At which strain along [010] under uniaxial stress does the uniaxial stress of ZnSnO3 (C2/m) reach −2.064 GPa, within 0.400 GPa? PET-OMat-S calculations in UPET are used to find out. Calculations are available only at -2, -1, +1 and +2 %.

A first calculation at +1 % returns 2.026 GPa. The value so far is too high. Since more stretching needs more tensile stress, the next run uses −1 %, which gives −2.200 GPa. That matches the target of −2.064 GPa within the tolerance, and the search stops here. Exactly −2.064 GPa would lie at about −0.94 %, interpolated between the runs.